The change in volume per atom of 9 point defects in crystals that contain tin is calculated one candidate at a time, with PBE+D3(BJ) in GPAW 26.7.0, until one comes within 0.10 % of 1.40 %. The table below lists the distance to the site's neighbours of each candidate as obtained in earlier calculations.

```
candidate   crystal structure                                                             defect  mean distance to neighbours (Å)
SnO                    Pmn2_1                     25% F, −0.5% biaxial strain in the (010) plane                            2.409
Sn2SeS3                    Cm                                         Nb-doped, cell of 24 atoms                            2.502
ZrSnSe4                  P2/m  In-doped, −3% biaxial strain in the (100) plane, cell of 24 atoms                            2.752
HfSnSe4                 P-3m1                                          I-doped, cell of 24 atoms                            2.955
Zr2Sn2SeS7               P3m1                                                             25% Sb                            2.624
ZrSnS4                   P3m1                                         In-doped, cell of 24 atoms                            2.611
Sn2Se3S                  P3m1                                         Sb-doped, cell of 24 atoms                            2.756
WSnSe2S2                 P3m1                                         Mo-doped, cell of 24 atoms                            2.523
HfSnTeSe3                P3m1                                                           16.7% Cl                            2.873
```

Previous results for point defects in crystals that contain tin show distance to the site's neighbours and change in volume per atom rising together in most cases, those with a larger distance to the site's neighbours having a larger change in volume per atom. This was used to direct the search.

The search begins with Nb-doped Sn2SeS3, which gives -0.82 %. To raise the result, a candidate with a larger distance to the site's neighbours is selected: HfSnTeSe3 with 16.7% Cl (2.873 Å), giving 1.47 %. Its value lies within the tolerance, and it is thus the crystal sought.